The task is to find, among 10 crystals of space group C2/m that contain antimony, one with a shear modulus of 22.28 GPa within 2.00 GPa. Candidates are calculated one by one with MACE-MPA-0 in MACE 0.3.16.

From earlier calculations, the candidates have the following values of volume per atom:

```
candidate	volume per atom (Å³)
InCo2Sb	16.685
MnSb4	27.326
Sr4RhSbO8	14.771
Bi4SbIO4	21.203
GeBiSbTe4	31.288
Ga2Ni3Sb2	17.244
Na4PtRuSb4	25.782
Li3V2SbO6	10.663
SrCaCd4Sb4	30.569
Li2ScSbS4	19.407
```

Earlier results for crystals of space group C2/m that contain antimony show that those with a larger volume per atom mostly have a lower shear modulus. This guides the choice among the candidates. For the first candidate, InCo2Sb, the shear modulus comes out as 52.65 GPa. The result is too high. A crystal with a larger volume per atom follows, SrCaCd4Sb4 at 30.569 Å³, and gives 13.29 GPa. A linear estimate from the last two results points to a volume per atom of about 27.398 Å³. The closest remaining candidate is MnSb4, at 27.326 Å³, which gives 22.85 GPa. This crystal meets the target of 22.28 GPa within the tolerance and is the one that was looked for.